The pressure at which Al3O4 (Imma) reaches a chosen volume per atom

The task was to determine the pressure that brings the volume per atom of Al3O4 (Imma) to 9.69 Å³ within 0.02 Å³. I used PBE in the unnamed code for this. Only the settings 0, 1.5, 3 and 6 GPa can be run, and no values in between.

At 0 GPa, the first calculation gave 9.85 Å³.

It is known that pressure lowers the volume per atom. As the value was too high, the next run used 1.5 GPa, and the result was 9.76 Å³.

The last two runs, joined by a straight line, suggest about 2.7 GPa. At 3 GPa, the nearest setting available, the result was 9.68 Å³.

As this is within the tolerance, no further runs were needed. The search took three runs in total.